**Mean nearest-neighbour distance among crystals that contain molybdenum**

Here the target is a mean nearest-neighbour distance of 2.703 Å, within 0.020 Å. There are 9 crystals that contain molybdenum to choose from. We work through them one at a time with r2SCAN in VASP.

For each candidate we already have the mean atomic mass:

```
candidate,structure,mean atomic mass (u)
TiTa2MoSi4,Pmm2,77.3
AlMo4C3,P6_3/mmc,55.9
Cu5Mo,R-3c,68.9
ZrMo2CN2,P3m1,53.9
TiMoN2,Cc,43.0
MoO2,Fd-3m,42.6
TiNbMo4,P2/m,87.4
Mo3B2,P4/mbm,61.9
MoSi2,Cmcm,50.7
```

Earlier work on crystals that contain molybdenum helps here. In those crystals, the mean nearest-neighbour distance mostly rises as the mean atomic mass rises. So we pick candidates accordingly.

Our first choice is MoO2. The calculation gives 2.042 Å. That is too low. So we pick a crystal with a higher mean atomic mass: TiNbMo4, whose mean atomic mass is 87.4 u. It gives 2.707 Å. This crystal meets the target of 2.703 Å. The search is complete.